Which of 12 crystals that contain tantalum has a formation energy of -0.4578 eV/atom, within 0.0300 eV/atom? To find out, we run PET-OMat-S calculations in UPET 0.3.1, one candidate per run.

The table below lists the mean nearest-neighbour distance of each candidate, known from earlier calculations.

| candidate | mean nearest-neighbour distance (Å) |
|---|---|
| Ta3Si2Ge4 (C2) | 2.6349 |
| Ta3MoN2 (P3m1) | 2.1675 |
| TaNbN2 (P3m1) | 2.0028 |
| Ta3V8W (R3m) | 2.6466 |
| TaNb (P2_1/m) | 2.8418 |
| TaVSi4 (P2) | 2.5213 |
| TaWMo2N4 (Amm2) | 2.1927 |
| Ta4Co2WMo (P4/mmm) | 2.7349 |
| Ta3Si5 (Pmmm) | 2.5732 |
| ZrTaNb4N6 (C2/m) | 2.2105 |
| TaNbMo3 (R3m) | 2.7545 |
| Ta2NbMo3 (P4/mmm) | 2.7982 |

Here is what guides the choice: among crystals that contain tantalum, a larger mean nearest-neighbour distance mostly goes with a higher formation energy, going by earlier results.

The search opens with Ta3MoN2, with a formation energy of -0.6678 eV/atom. The result lies below the target. The next candidate therefore has a larger mean nearest-neighbour distance, namely ZrTaNb4N6 at 2.2105 Å, and gives -1.1045 eV/atom. Here the rule of thumb fails, since ZrTaNb4N6 ends up further from the target, so something besides the mean nearest-neighbour distance plays a part. Since the value is too low, we choose Ta4Co2WMo, whose mean nearest-neighbour distance is larger, at 2.7349 Å. Its result is -0.0967 eV/atom. A linear estimate from the last two results suggests a mean nearest-neighbour distance of roughly 2.5470 Å. The nearest remaining candidate is TaVSi4, with 2.5213 Å, and it gives -0.4567 eV/atom. Here we have it: this crystal is the one we wanted.